Searching over strain along [0001] under uniaxial stress for a target density in Ti4AlCoN2 (P-6m2)

The aim here is to find the strain along [0001] under uniaxial stress that gives Ti4AlCoN2 (P-6m2) a density of 5.256 g/cm³, within 0.007 g/cm³. I ran the calculations with PET-OMAD-S in UPET 0.3.1. The settings are limited to -3, -1.5, 0, +1.5 and +3 %, so any run has to use one of them.

The search began at 0 %, with a result of 5.269 g/cm³.

The value so far is too high. Since stretching a crystal usually lowers its density, I moved to +3 %, which gave 5.191 g/cm³.

The runs at 0 % and +3 % bracket the target. I tried +1.5 %, in between, and got 5.233 g/cm³.

No setting met the tolerance. The target of 5.256 g/cm³ lies between the results for 0 % and +1.5 %, which are neighbouring settings, but neither result is close enough. The closer of the two is 0 %, at 5.269 g/cm³. A straight line between the two results reaches the target at about +0.5 %.

For reference, here are all of these runs in the order they were carried out.

| strain (%) | density (g/cm³) |
|---|---|
| 0 | 5.269 |
| 3 | 5.191 |
| 1.5 | 5.233 |